I went looking among 13 films with (110) faces for one with an ionisation energy of 4.5 eV (tolerance 0.1 eV), running Quantum ESPRESSO with PBEsol on one candidate after another.

I already had the mean nearest-neighbour distance of every candidate from previous calculations, listed below.

| candidate | crystal structure | film | mean nearest-neighbour distance (Å) |
|---|---|---|---|
| AlSb(110) | – | 9 Å, Sb at the surface | 2.6514 |
| Zn2CdO3(110) | I4/mmm | 6.7 Å | 2.1122 |
| PbS(110) | rock salt | 12.5 Å | 2.7635 |
| Y2ScInN4(110) | P4mm | 11.9 Å | 2.2664 |
| ScInN2(110) | P4/mmm | 11.4 Å | 2.2274 |
| CdCN2(110) | I-42d | 3.4 Å | 1.4362 |
| AlGaO3(110) | C2/m | 5.8 Å | 1.8018 |
| BaO(110) | rock salt | 9.8 Å | 2.6006 |
| SrTe(110) | rock salt | 7.0 Å | 3.2537 |
| BN(110) | zinc blende | 3.8 Å | 1.4825 |
| VGaS4(110) | Cmcm | 16.9 Å | 2.1580 |
| ScTaO4(110) | I4_1md | 7.1 Å | 1.9193 |
| LaTaN2O(110) | Fmmm | 8.4 Å | 2.0613 |

I chose with one rule in mind: for films with (110) faces, earlier results show the mean nearest-neighbour distance and the ionisation energy mostly move in opposite directions, so a larger mean nearest-neighbour distance points to a lower ionisation energy.

I began with BaO(110) and found an ionisation energy of 2.7 eV. Too low. Next I took LaTaN2O(110), whose mean nearest-neighbour distance is smaller (2.0613 Å), and got 4.7 eV. The last two points, on a straight line, suggest a mean nearest-neighbour distance of about 2.1152 Å. Among those left, Zn2CdO3(110) is nearest with 2.1122 Å. It came out at 5.0 eV. Zn2CdO3(110) moved the result away from the target despite its mean nearest-neighbour distance, which shows that mean nearest-neighbour distance isn't the whole story. The search went on from there. The next candidate, Y2ScInN4(110), has a larger mean nearest-neighbour distance, namely 2.2664 Å, since the last result was too high. Its value is 3.6 eV. A linear estimate from the two latest results gives a mean nearest-neighbour distance near 2.1673 Å. I picked VGaS4(110), whose mean nearest-neighbour distance of 2.1580 Å is closest, and found 4.4 eV. That makes this the crystal I was after, matching 4.5 eV closely enough.